We search 8 single layers for an in-plane Young's modulus of 40.09 N/m, within 2.00 N/m, using MACE-MPA-0+D3(BJ) calculations in MACE, one candidate after another. Known from earlier calculations, the mean nearest-neighbour distance of each candidate is given in the following table.

| candidate | mean nearest-neighbour distance (Å) |
|---|---|
| GaS | 2.3498 |
| InTe | 2.8249 |
| WS2 | 2.4113 |
| Bi2Te3 | 3.0948 |
| InSe | 2.6674 |
| MgCl2 | 2.5165 |
| MnCl2 | 2.5523 |
| InS | 2.5371 |

Among single layers, earlier results show that a larger mean nearest-neighbour distance mostly goes with a lower in-plane Young's modulus. We use this to choose the next candidate.

First, InS is calculated, giving 60.39 N/m. The result is too high, so the search moves to a larger mean nearest-neighbour distance. For InSe, with 2.6674 Å, the value is 50.35 N/m. Taking a straight line through the last two points, the target falls at a mean nearest-neighbour distance of about 2.8006 Å. Nearest among the rest is InTe at 2.8249 Å, giving 38.47 N/m. That is within the tolerance, so this crystal is the answer, found after three runs.